### Searching crystals that contain aluminium for a given band gap on the k-point mesh

We seek, among 11 crystals that contain aluminium, a crystal whose band gap on the k-point mesh is 4.23 eV, to within 0.20 eV. Candidates are calculated one after another with PBE+U in VASP 6.6.1. Zero stands for any gap under 0.1 eV.

For each candidate, the formation energy is already known from previous calculations. The table below shows these values.

```
candidate    structure  formation energy (eV/atom)
Li2MnAlF7         Imma                      -3.309
MnAlInO4          Imma                      -2.474
AlCo3F12         Im-3m                      -2.556
Eu2AlSi           C2/c                      -0.347
SrGdAl3O7         Cmm2                      -3.556
GdAl8Ga2Fe2       Cmcm                      -0.326
EuAl8Fe4        I4/mmm                      -0.332
Eu8Al3Co        P6_3mc                      -0.021
CaEu2Al3Si3   P6_3/mmc                      -0.426
MnAlTl2F7         Imma                      -2.989
KVAlO4              Cm                      -2.736
```

Among crystals that contain aluminium, a higher formation energy has in earlier results mostly gone together with a smaller band gap on the k-point mesh. The search draws on this tendency.

Starting with Eu2AlSi, we obtain 0.00 eV. The result falls short of the target. We therefore turn to SrGdAl3O7, whose formation energy of -3.556 eV/atom is lower. Its value is 4.14 eV. The tolerance is satisfied. The search ends with this crystal.